**Finding the biaxial strain in the (100) plane at which Sn4PbTe5 (I4/mmm) has the mean nearest-neighbour distance we want**

Which biaxial strain in the (100) plane brings the mean nearest-neighbour distance of Sn4PbTe5 (I4/mmm) to 3.222 Å? We accept anything within 0.002 Å. To find out, we run rSCAN in VASP. There are runs at 0, +1, +2 and +3 %. Those are the only settings we can use.

We start at +2 %. The result is 3.215 Å.

The value came out too low. What we know is that stretching a crystal usually moves its atoms apart. So +3 % is the sensible next step. It gives 3.221 Å. That is close enough to the target. The search took two runs.